**Search over biaxial strain in the (001) plane for a set volume per atom of W2Mo2Se7S (Pm)**

W2Mo2Se7S (Pm): which biaxial strain in the (001) plane gives a volume per atom of 21.644 Å³, to within 0.070 Å³? Calculations with r2SCAN+D3(BJ) in VASP should answer this. Possible settings for the runs: 0, +1.5, +3 and +4.5 % only.

The first calculation, at +3 %, comes out at 21.154 Å³.

The result is too low, and stretching a crystal usually gives it more volume. Moved to +4.5 % accordingly, which gives 21.646 Å³.

Inside the tolerance, so search finished. Total: two runs.